Calculations with r2SCAN in the unnamed code are made, candidate by candidate, to find which of 13 crystals that contain strontium reaches a formation energy of -2.5424 eV/atom within 0.1000 eV/atom. Earlier calculations give the volume per atom of every candidate, as listed in the following table.

| candidate | structure | volume per atom (Å³) |
|---|---|---|
| SrRh2 | cubic Laves | 18.950 |
| SrSbO3 | cubic perovskite | 14.560 |
| Sr3Ti2RuO9 | P4/mmm | 12.001 |
| SrTaO3 | cubic perovskite | 13.102 |
| SrZrAg2S4 | Cmm2 | 22.168 |
| SrPtAs | P6_3/mmc | 23.721 |
| SrMgO2 | P4/mmm | 13.958 |
| BaSr5GaBiO2 | P4/mmm | 27.865 |
| Sr4Al3GaSi4H4 | P3m1 | 19.036 |
| SrHfSnPbO6 | Pmmm | 13.743 |
| Sr2CdPt | R3m | 36.296 |
| Sr5CaGeSnO2 | Amm2 | 25.691 |
| Sr2MgReS6 | Fm-3m | 22.051 |

For crystals that contain strontium, earlier results indicate that the formation energy is mostly higher where the volume per atom is larger. Candidates are chosen accordingly.

A value of -0.2771 eV/atom is calculated for the first candidate, SrRh2.

As the last value lies above the target, Sr3Ti2RuO9, with a smaller volume per atom of 12.001 Å³, follows. It yields -2.9905 eV/atom.

A straight line through the last two results puts the target at a volume per atom of about 13.149 Å³. Of the remaining candidates, SrTaO3 comes nearest (13.102 Å³) and gives -3.1187 eV/atom.

The value obtained for SrTaO3 moved in the wrong direction, so the volume per atom alone does not decide the outcome. Further candidates are calculated. With the result too low, SrMgO2 is calculated next, as its volume per atom of 13.958 Å³ is larger. The value obtained is -2.5808 eV/atom.

The crystal sought is thereby found, and no further candidates are examined.